For Mn2PCl (R-3m), which pressure brings the change in volume per atom to -9.0 %, within 0.3 %? We calculate it with PBE, using GPAW 26.7.0. Any run has to use one of 1.5, 3, 4.5 and 6 GPa. Settings in between are not available.

Starting from 4.5 GPa, we obtain -7.0 %. This is above the target, and one run is not enough to know which way to move. At 3 GPa the result is -4.9 %. A straight line through the last two runs reaches the target at about 5.9 GPa. The nearest available setting is 6 GPa, and it gives -8.9 %. This is close enough to -9.0 %, within the tolerance. The search ends after three runs.